Identifying a crystal of suitable formation energy among crystals that contain tungsten

To find a formation energy of −1.2446 eV/atom within 0.1000 eV/atom among 13 crystals that contain tungsten, the candidates are calculated one by one with PBE in Quantum ESPRESSO. For each candidate, the mean nearest-neighbour distance is known from earlier calculations and is given below.

```
candidate	structure	mean nearest-neighbour distance (Å)
NbWO4	Cmmm	2.010
W2Si	I4/mcm	2.528
Cd3WS6	Fm-3m	2.596
Li2WGeO6	R-3	1.927
W5Mo	Cmmm	2.749
TiW	R-3m	2.854
W2MoN3	P-62m	2.192
TiWN	P3m1	2.094
CaWO4	I4_1/a	1.917
NbW4	R-3m	2.762
Li2CuWMoO8	P1	1.872
WMo4	I4/mmm	2.648
WSi	CsCl type	2.647
```

Among crystals that contain tungsten, a larger mean nearest-neighbour distance mostly goes with a higher formation energy, according to earlier results. The search makes use of this.

The calculation for NbWO4, taken first, yields −2.1556 eV/atom. This result is too low, so the next candidate has a larger mean nearest-neighbour distance: W2MoN3, with 2.192 Å. It gives −0.1797 eV/atom. A straight line through the last two results places the target at a mean nearest-neighbour distance of about 2.094 Å. Of the remaining candidates, TiWN comes closest with 2.094 Å, and it gives −0.7685 eV/atom. No untried candidate has a mean nearest-neighbour distance between 2.010 Å and 2.094 Å, which is the range that the guiding rule and the results so far indicate for the wanted crystal. The search therefore stops at this point. Its closest result was the value of −0.7685 eV/atom for TiWN.